Which of 13 crystals that contain hafnium has a band gap of 4.20 eV, within 0.10 eV? The band gap is calculated with PBE in GPAW, one candidate at a time. For guidance, here is the known mean atomic mass of each candidate:

```
candidate           mean atomic mass (u)
Hf3W4Si5 (Cm)                      117.6
Hf3Ti5Si8 (Pm)                      62.5
Zr3HfO8 (Pmmm)                      48.3
HfVCN (R3m)                         63.9
ZrHf2CN2 (C2/m)                     81.4
ZrHf2SnO8 (I-42m)                   57.9
HfV2WSi4 (Pm)                       72.1
HfGe (zinc blende)                 125.6
ZrHf3S8 (Pmm2)                      73.6
HfRuPb2O6 (P4mm)                    79.0
HfSn3F10 (Pmmm)                     51.8
ZrHfSi2O8 (Pm)                      37.8
HfO2 (fluorite)                     70.2
```

For crystals that contain hafnium, mean atomic mass and band gap mostly move in opposite directions in earlier results. A higher mean atomic mass thus points to a smaller band gap. This rule is limited to crystals that contain hafnium.

1. The search begins with HfGe. The result is 0.18 eV.
2. This is too low. The next candidate should have a lower mean atomic mass. HfO2, at 70.2 u, gives 3.72 eV.
3. A linear estimate from the last two results points to a mean atomic mass of about 62.7 u. The closest candidate left is Hf3Ti5Si8, with 62.5 u. Its result is 0.00 eV.
4. The result for Hf3Ti5Si8 moved away from the target, against the rule of thumb. So the mean atomic mass is not all that counts. The search continues. Since the result is too low, the next choice is ZrHfSi2O8, with a lower mean atomic mass of 37.8 u. The calculation gives 4.21 eV.

Its result meets the target of 4.20 eV. This crystal is the answer.